## Band gap of La2LuYO6 (P3m1) as a function of biaxial strain in the (0001) plane

Goal: find the biaxial strain in the (0001) plane at which the band gap of La2LuYO6 (P3m1) reaches 3.36 eV, within 0.01 eV. Calculations with PBEsol in VASP 6.6.1. We can compute at -3, -2, -1 and 0 %, and at no setting in between.

Run 1: 0 %, result 3.43 eV. Starting at an end of the range gave a value that was too high. That leaves settings on one side only. The next run uses -1 % and gives 3.41 eV. Straight-line estimate: -3.5 %. Next run at -3 %, the nearest available, returns 3.28 eV. Drawing a line through the last two results gives about -1.8 %. At -2 % the result is 3.35 eV. This is within tolerance of the target, so the search ends.

Below is each run from this entry, listed in the order it was made.

| strain (%) | band gap (eV) |
|---|---|
| 0 | 3.43 |
| -1 | 3.41 |
| -3 | 3.28 |
| -2 | 3.35 |